**Dependence of the ionisation energy of SiGe (zinc blende) on thickness of a hydrogen-capped film with (110) faces**

The question addressed here is at which thickness of a hydrogen-capped film with (110) faces the ionisation energy of SiGe (zinc blende) comes to 4.688 eV within 0.020 eV. Calculations with PBEsol in GPAW 26.7.0 provide the answer. Calculations are available only at the settings 3.9, 5.9, 7.8 and 9.8 Å.

At 9.8 Å, the initial run gives 4.491 eV. The value from the first run, made at the end of the available range, is too low. The search accordingly moves to the settings that remain on one side, beginning with 5.9 Å, which gives 4.686 eV. With the result inside the tolerance, the search is complete after two runs.